The aim is to find the biaxial strain in the (0001) plane at which the density of Mo2Te2SeS (P3m1) reaches 6.734 g/cm³, within 0.020 g/cm³. This is determined from r2SCAN+rVV10 calculations in VASP 6.6.1. Only the following settings can be computed: -2, -1, 0, +1 and +2 %.

At 0 %, the first calculation gives 6.928 g/cm³. The last result is too high. Given that stretching a crystal usually lowers its density, the search moves to +2 %. This setting yields 6.724 g/cm³. The result lies close enough to the target of 6.734 g/cm³, so no further run is needed. Interpolated between the runs, the setting for exactly 6.734 g/cm³ is about +1.90 %.